The aim is to find the biaxial strain in the (001) plane at which the density of GeSnO3 (C2/m) reaches 5.927 g/cm³, within 0.006 g/cm³. This is determined by calculations with vdW-DF-cx in SIESTA. Calculations are available only at -1.5, -0.75, 0, +0.75 and +1.5 %.

The search was started at 0 %, where a value of 5.900 g/cm³ was obtained. Because stretching a crystal usually lowers its density, a result that is too low indicates on which side the next setting lies. −1.5 % was therefore run, giving 5.947 g/cm³. Joining the last two results by a straight line puts the target at roughly −0.86 %. At −0.75 %, the nearest available setting, the result was 5.927 g/cm³. The required value of 5.927 g/cm³ is reproduced within the tolerance. No further settings were tried.